### Locating the share of Sc replaced by Al that yields a desired volume per atom for Sc3InN4 (Pmmm)

The aim is a volume per atom of 11.29 Å³ (tolerance 0.10 Å³) for Sc3InN4 (Pmmm), to be reached by varying the share of Sc replaced by Al. Calculations use LDA in VASP. Runs can be carried out only at 0, 33.3, 66.7 and 100 %, with no intermediate settings.

Starting from 100 %, the calculation gives 9.29 Å³. The opening run at the edge of the range produced a value that is too low. With one side excluded, the search continues at 66.7 %, which yields 10.12 Å³. From a straight line through the last two runs, the target lies near 20 %. Running at the nearest setting, 33.3 %, yields 10.64 Å³. The change was in the right direction but too small. Moving further, to 0 %, yields 11.27 Å³. This value falls inside the tolerance, which concludes the search.